**Search over pressure for the lattice parameter c of Fe2SiSn (P-6m2)**

The question was at which pressure the lattice parameter c of Fe2SiSn (P-6m2) reached 7.5943 Å, within 0.0080 Å. It was answered with PBEsol calculations in the unnamed plane-wave code. Runs were available for 0, 3, 6 and 9 GPa, and only for these.

Starting at 0 GPa, the calculation returned 7.7603 Å.
3 GPa was run next and gave 7.6970 Å. It lay on the side indicated by physics, since pressure usually shortens the lattice parameters and the value so far had been too high.
A straight line through the last two runs reached the target at about 7.9 GPa. The nearest available setting was 9 GPa, which gave 7.5992 Å.
This lay close enough to 7.5943 Å, and the search was ended after three runs.